### Screening crystals that contain hafnium for a given formation energy

This section searches 11 crystals that contain hafnium for a crystal with a formation energy of -0.949 eV/atom, allowing a deviation of 0.080 eV/atom. Calculations with SevenNet-0 in SevenNet 0.13.0 are carried out for one candidate after another. The mean atomic mass of each candidate is already known and is listed in the table below.

| candidate | structure | mean atomic mass (u) |
|---|---|---|
| Hf4CN | Cmmm | 123.33 |
| HfSnO4 | Pmn2_1 | 60.20 |
| Hf3TiO8 | I-42m | 59.28 |
| HfTi2Nb3N6 | C2/m | 53.08 |
| Hf2Ti3TaN6 | Cm | 63.80 |
| HfTiO | P2/m | 80.79 |
| KHf2AlO6 | P4/mmm | 51.91 |
| MgHfO3 | P4mm | 50.16 |
| MgHfO3 | I4/mcm | 50.16 |
| Zr2HfSi2PbO12 | C2 | 45.35 |
| HfWN | P3m1 | 125.45 |

Among crystals that contain hafnium, a higher mean atomic mass has mostly gone with a higher formation energy in earlier results, and the search makes use of this.

The search begins with HfTiO, and the calculation gives -1.890 eV/atom.

The result lies below the target, so the search turns to Hf4CN, whose mean atomic mass of 123.33 u is higher. Its calculated value is -0.999 eV/atom.

Since this result is within the tolerance of the target value, the search among the candidates is complete.